The search covers 10 crystals that contain tin, and ends when a candidate with a minimum direct gap of 5.38 eV, within 0.20 eV, is found. Each G0W0@PBEsol calculation is done in VASP 6.6.1. Structural relaxation was carried out separately, with r2SCAN, before these values were calculated.

For each candidate, the mean atomic mass is known in advance:

| candidate | structure | mean atomic mass (u) |
|---|---|---|
| CsSnBr3 | cubic perovskite | 98.27 |
| TaIrSn | half-Heusler | 163.96 |
| CaSnO3 | cubic perovskite | 41.36 |
| Li2SnF6 | P321 | 27.40 |
| SnSiO4 | Pc | 35.13 |
| SnSiO4 | Cmmm | 35.13 |
| PtSnS4 | P-4m2 | 73.67 |
| KSnAs | P6_3mc | 77.58 |
| ZrTiSn2O6 | Fm-3m | 47.25 |
| TiSnS4 | P-4m2 | 49.14 |

Earlier results for crystals that contain tin show that those with a higher mean atomic mass mostly have a smaller minimum direct gap, which guides the choice of candidate. Starting with Li2SnF6, the result is 9.67 eV. Since this lies above the target, the next candidate is CsSnBr3, with a higher mean atomic mass of 98.27 u. It gives 1.14 eV. A linear estimate from the last two results points to a mean atomic mass of roughly 63.04 u. The closest remaining candidate is PtSnS4, at 73.67 u, which gives 2.28 eV. The value is below the target. The next candidate has a lower mean atomic mass: SnSiO4 (Pc), at 35.13 u, which gives 5.28 eV. That matches the target of 5.38 eV, and the search stops after four runs.